Among 10 crystals of two elements, we look for one with a minimum optical phonon frequency of 202.88 cm⁻¹, within 7.00 cm⁻¹. We calculate candidates one by one with PBEsol in the unnamed code.

Previous calculations supply the volume per atom for all candidates, which the table shows.

| candidate | structure | volume per atom (Å³) |
|---|---|---|
| Zn3Au | Cu3Au type | 14.584 |
| NbO | Pm-3m | 12.270 |
| IrRu | WC type | 13.691 |
| SrC2 | C2/m | 18.710 |
| NbB | Cmcm | 11.221 |
| In6Pt | P4/mmm | 23.990 |
| NbW3 | P4/mmm | 16.058 |
| NbW4 | R-3m | 15.986 |
| SiO2 | P2_1/c | 13.018 |
| Si3Sn | Pm | 23.239 |

Earlier results for crystals of two elements show that those with a larger volume per atom mostly have a lower minimum optical phonon frequency. We use this to guide the choice. We begin the search with In6Pt and obtain 16.84 cm⁻¹. The value is too low. Next comes NbO, whose volume per atom of 12.270 Å³ is smaller, and it gives 163.79 cm⁻¹. Since the value lies below the target, we move to a smaller volume per atom and take NbB, at 11.221 Å³. It yields 227.32 cm⁻¹. With a target of 202.88 cm⁻¹, the results and the search rule bound the volume per atom below by 11.221 Å³ and above by 12.270 Å³. No untried candidate lies within these bounds, so the search stops after three runs without a result. The closest result is that of NbB, 227.32 cm⁻¹.